**Screening films that contain copper by electron affinity**

The task: find, among 12 films that contain copper, a crystal whose electron affinity equals 4.85 eV to within 0.04 eV. PBEsol calculations in GPAW handle one candidate at a time. Earlier calculations supply the band gap for all candidates. We list them in the table below.

| candidate | crystal structure | film | band gap (eV) |
|---|---|---|---|
| InCu3O2(100) | P2 | 4.5 Å | 0.16 |
| Cu4Au2S3(001) | – | 8 Å, Au at the surface | 0.86 |
| CuSbS2(100) | Pnma | 9.0 Å | 0.32 |
| Cu2GeSe2S(100) | Cmc2_1 | 17.3 Å | 0.32 |
| GaCuSe2(110) | I-42d | 11.9 Å | 0.91 |
| CuH(11-20) | wurtzite | 8.5 Å | 0.74 |
| Cu4SeO(110) | P-43m | 6.6 Å | 0.60 |
| In2CuPS2(100) | I-4m2 | 8.0 Å | 0.32 |
| Li3Cu2I5(110) | – | 10 Å, Cu at the surface | 1.52 |
| Cs4CuRhC4(11-20) | P-3m1 | 11.2 Å | 0.91 |
| InCuSe2(11-20) | P3m1 | 6.1 Å | 0.63 |
| GaCuSeS(010) | Cc | 15.4 Å | 0.92 |

We let earlier results guide the choice: for films that contain copper, the electron affinity is mostly smaller where the band gap is larger. The first candidate is Li3Cu2I5(110), and its electron affinity comes out as 4.21 eV. That is too low, so we take a crystal with a smaller band gap: GaCuSeS(010), with 0.92 eV. It gives 4.27 eV. The value lies below the target, so the next candidate has a smaller band gap: CuH(11-20) at 0.74 eV, giving 3.82 eV. The result for CuH(11-20) moves away from the target, against the rule of thumb, so the band gap is not all that counts. The search continues. Since the value is too low, we choose Cu2GeSe2S(100), with a smaller band gap of 0.32 eV, and obtain 4.45 eV. Too low, so we turn to a smaller band gap and pick InCu3O2(100) (0.16 eV). The result is 4.81 eV. That matches the target 4.85 eV within the tolerance, and the search stops at this crystal after five runs.